At which pressure does the volume per atom of InSb (P4/mmm) come to 27.229 Å³, within 0.040 Å³? This was determined from PBEsol calculations performed in GPAW. Runs are available at 0, 0.5, 1 and 1.5 GPa and at no other settings.

The search started at 0 GPa, where the value obtained was 27.739 Å³.

It is known that pressure lowers the volume per atom. With the current value too high, the search moved to 1 GPa, where the result was 27.234 Å³.

With this value inside the tolerance, the search was concluded.